The search covers 11 crystals of space group Pmm2 that contain nickel, looking for one with a net spin moment per atom of 1.421 μB, within 0.040 μB. Each candidate is calculated separately with PBEsol in SIESTA 5.4.2. Each candidate's density of states near the Fermi level has been calculated before. The values are as follows.

| candidate | DOS within 0.2 eV of the Fermi level (states/eV per atom) |
|---|---|
| AlCoNiPt | 1.02 |
| CoNiPd2 | 1.04 |
| CoNiPtRu | 1.26 |
| FeCoNi2 | 0.72 |
| MnCoNiPt | 1.40 |
| Co3Ni2Pd3 | 1.22 |
| FeNi6Pt | 1.25 |
| Co2NiCu | 1.04 |
| FeNi2Pd | 0.73 |
| FeCoNiCu | 0.77 |
| Fe2Co2Ni3Pd | 0.73 |

The search is guided by earlier results for crystals of space group Pmm2 that contain nickel, in which a higher density of states near the Fermi level usually came with a smaller net spin moment per atom. For Co3Ni2Pd3, the first candidate, the result is 0.971 μB. Since the result is too low, the search turns to AlCoNiPt, whose density of states near the Fermi level is lower at 1.02 states/eV per atom. Its result is 0.383 μB. With AlCoNiPt, the result drifts away from the target instead of toward it, so factors besides density of states near the Fermi level play a part. The search moves on. Since the result is too low, the search turns to FeNi2Pd, whose density of states near the Fermi level is lower at 0.73 states/eV per atom. Its result is 1.165 μB. The result lies below the target. We move to a crystal with a lower density of states near the Fermi level, FeCoNi2 (0.72 states/eV per atom), and get 1.394 μB. The value lies within the tolerance, which makes this crystal the answer to the search.